This search goes through 16 crystals that contain oxygen to find a band gap of 3.3 eV, within 0.1 eV. We calculate the band gap with PBE in SIESTA 5.4.2 for one crystal at a time.

The table below lists the formation energy of every candidate, taken from earlier calculations.

| candidate | structure | formation energy (eV/atom) |
|---|---|---|
| ZrHf2TiO8 | C222 | -3.4050 |
| La2O3 | P-3m1 | -3.4876 |
| ScBiO3 | R32 | -2.3923 |
| Al2CuHgO4 | P-6m2 | -1.9931 |
| Zr4HfO10 | R-3m | -3.4501 |
| La2SnPbO6 | R-3 | -2.3798 |
| InAg7O4 | C2/m | -0.1613 |
| HfZn2SnO6 | Cm | -2.0766 |
| Na3TaNb2O9 | P-3m1 | -2.6075 |
| MgHg3O4 | P3m1 | -0.9118 |
| ScZnAlO4 | R3m | -2.7941 |
| NaLiSn4O6 | P-3m1 | -1.2828 |
| SnPbBi2O6 | R-3 | -1.2241 |
| ZrTiO4 | Pmc2_1 | -3.1837 |
| Co2O3 | R-3c | -1.0482 |
| NbVO5 | Pmn2_1 | -2.5031 |

Earlier results for crystals that contain oxygen guide the search. In these crystals, the band gap is mostly smaller when the formation energy is higher.

1. The search starts with SnPbBi2O6, whose band gap comes out as 1.5 eV.
2. The value falls short, so the search moves to a lower formation energy. NbVO5, at -2.5031 eV/atom, returns 1.8 eV.
3. Since the value is too low, we choose La2O3, with a lower formation energy of -3.4876 eV/atom. The calculation gives 3.8 eV.
4. A linear estimate gives a formation energy of about -3.2415 eV/atom. ZrTiO4 comes nearest among the remaining candidates, with -3.1837 eV/atom, and its result is 2.7 eV.
5. From a straight line through the last two results, the target corresponds to a formation energy of about -3.3495 eV/atom. Of the crystals left, ZrHf2TiO8 (-3.4050 eV/atom) fits best and returns 2.9 eV.
6. This is too low, so the next candidate has a lower formation energy: Zr4HfO10, with -3.4501 eV/atom. It gives 3.3 eV.

That matches the target of 3.3 eV, and the search stops after six runs.